Sought among 14 films with (11-20) faces that contain tin: an electron affinity of 3.447 eV, within 0.090 eV. Candidates are calculated one at a time with PBE in VASP. Each candidate's band gap is already known from earlier calculations:

| candidate | crystal structure | film | band gap (eV) |
|---|---|---|---|
| GeSnTeS(11-20) | R3m | 4.2 Å | 1.06 |
| SrSnSe2(11-20) | R-3m | 8.8 Å | 1.57 |
| Ge2SnTeSe2(11-20) | P3m1 | 6.2 Å | 0.65 |
| SnPbTeS(11-20) | R3m | 8.8 Å | 0.96 |
| ZnSnO3(11-20) | R3c | 8.0 Å | 0.91 |
| Ge2Sn(11-20) | P-3m1 | 4.3 Å, H-capped | 1.51 |
| Sn2SeS(11-20) | R-3m | 8.4 Å | 0.93 |
| GeSn(11-20) | R-3m | 6.6 Å, H-capped | 0.74 |
| CdSnSbP(11-20) | R3m | 8.7 Å | 0.52 |
| CdSnBiP(11-20) | R3m | 8.9 Å | 0.48 |
| MgSnN2(11-20) | P3m1 | 6.9 Å | 0.43 |
| SnPb4Te2Se3(11-20) | R3m | 8.9 Å | 0.96 |
| RbTlSnF6(11-20) | P3m1 | 6.2 Å | 4.82 |
| Si2Sn(11-20) | P-3m1 | 8.3 Å, H-capped | 1.25 |

For films with (11-20) faces that contain tin, earlier results link a larger band gap mostly to a smaller electron affinity. The choice of candidates follows this.

Candidate 1 is RbTlSnF6(11-20), with an electron affinity of 1.992 eV. Since the result falls short, the next pick has a smaller band gap: SrSnSe2(11-20) at 1.57 eV, yielding 2.523 eV. Below the target, so a smaller band gap is tried next. CdSnBiP(11-20), at 0.48 eV, gives 4.198 eV. The result is too high, which points to a larger band gap. The next candidate is therefore Si2Sn(11-20), with a band gap of 1.25 eV, and it gives 3.485 eV. Close enough to 3.447 eV, so this is the crystal sought.